The aim is to identify, among 14 crystals that contain oxygen, one with a Debye temperature of 737.8 K within 10.0 K, and to this end the candidates are calculated one at a time with BEEF-vdW in VASP.

The table below gives the volume per atom of the candidates, taken from earlier calculations.

| candidate | volume per atom (Å³) |
|---|---|
| Ca3SiO (Pm-3m) | 21.23 |
| Sr2PbO4 (I4/mmm) | 17.07 |
| Ca3GeO (Pm-3m) | 21.59 |
| RuSiO4 (Cmmm) | 9.42 |
| CaBiAsO6 (P312) | 13.83 |
| Ca2NbAlO6 (Fm-3m) | 11.65 |
| Y3GaO (Pm-3m) | 20.97 |
| YGaO3 (cubic perovskite) | 11.35 |
| Ca6SiGeO2 (P4/mmm) | 21.40 |
| TiZn2GeO6 (R3) | 10.35 |
| SiO2 (I-42d) | 15.10 |
| LuGaO3 (cubic perovskite) | 11.26 |
| Y2Sc2O (P4/mmm) | 21.89 |
| Ca6SiGeO2 (Fm-3m) | 21.41 |

Earlier results for crystals that contain oxygen show that those with a larger volume per atom mostly have a lower Debye temperature, and this trend guides the choice of candidates.

The first candidate is Ca3SiO, and its Debye temperature is calculated to be 521.0 K. Since this is too low, a crystal with a smaller volume per atom is taken next: Ca2NbAlO6, with a volume per atom of 11.65 Å³, which gives 716.7 K. From a straight line through the last two results, the target should correspond to a volume per atom of roughly 10.62 Å³, and the nearest remaining candidate, TiZn2GeO6 with 10.35 Å³, gives 589.9 K. This result for TiZn2GeO6 departs from the expected trend and moves away from the target, a sign that other factors besides the volume per atom play a part. The search is therefore continued. Because the value is below the target, RuSiO4 is tried next, since its volume per atom of 9.42 Å³ is smaller. It returns 744.1 K. With this result, the crystal in question is identified as the one that was sought, after four runs in total.